Among 15 crystals of space group P3m1 that contain iridium, we look for a density of states near the Fermi level of 1.055 states/eV per atom, allowing a tolerance of 0.030 states/eV per atom. The density of states near the Fermi level is computed with PBEsol in GPAW 26.7.0, one candidate at a time. Earlier calculations provide the volume per atom for every candidate. These values are collected below.

| candidate | volume per atom (Å³) |
|---|---|
| Ni2Ir3RuSi3 | 14.1 |
| AgIrRuMo | 14.7 |
| CoNiCuIr | 12.0 |
| Al3CuIr | 15.2 |
| TiAlIr | 14.9 |
| CoIr | 12.5 |
| CoNi2Ir3Si3 | 13.5 |
| IrTeO | 16.4 |
| NiCuIr | 12.2 |
| NiIrRu2 | 12.9 |
| AgRhIr2 | 14.5 |
| CuIr | 13.0 |
| NiIr2Mo2Si4 | 15.2 |
| CoCuAgIr | 13.4 |
| CuPtIr | 13.7 |

For crystals of space group P3m1 that contain iridium, earlier results indicate that the density of states near the Fermi level is mostly lower when the volume per atom is larger. The search makes use of this. A first calculation for Al3CuIr yields 0.200 states/eV per atom. Since the result is too low, the next candidate should have a smaller volume per atom. We choose CoNiCuIr, with 12.0 Å³, and obtain 1.056 states/eV per atom. No further crystals need to be examined, since this one meets the target within the tolerance.